The task was to find the biaxial strain in the (0001) plane that brought the density of Zr2SnC (P6_3/mmc) to 7.300 g/cm³, within 0.010 g/cm³. Each run was a PET-OMat-S calculation done in UPET. We restricted ourselves to -1.5, -0.75, 0, +0.75 and +1.5 %, because no calculations could be carried out at any other setting.

Our first run was at 0 %. It gave 7.144 g/cm³.

We were too low at this stage. Since stretching a crystal usually lowers its density, we moved to −1.5 %, on the side that should correct this. That run gave 7.295 g/cm³. That result fell within the tolerance of the target, and we ended the search after two runs.